For ZnPbSeS (P3m1), I determine with PBE calculations in VASP the pressure at which the lattice parameter a comes to 3.9586 Å within 0.0100 Å. The settings available to me were 0, 2, 4 and 6 GPa, and I have no results in between.

At 6 GPa, the first calculation yields 3.9358 Å.

At this point my result was too low. It is known that pressure usually shortens the lattice parameters, so the next setting I chose was 2 GPa, and it yielded 4.0597 Å.

I take 4 GPa next, between 2 GPa and 6 GPa, whose results lie on either side of the target. It gives 3.9949 Å.

The search ended without a match. Between the adjacent settings 4 GPa and 6 GPa, the result passes through 3.9586 Å, but neither run falls within the tolerance. Of the two, 6 GPa comes closest with 3.9358 Å. Interpolating linearly, I estimate that the target corresponds to about 5.2 GPa.

For completeness, I list every run in the sequence in which it was carried out.

```
pressure (GPa)   a (Å)
6               3.9358
2               4.0597
4               3.9949
```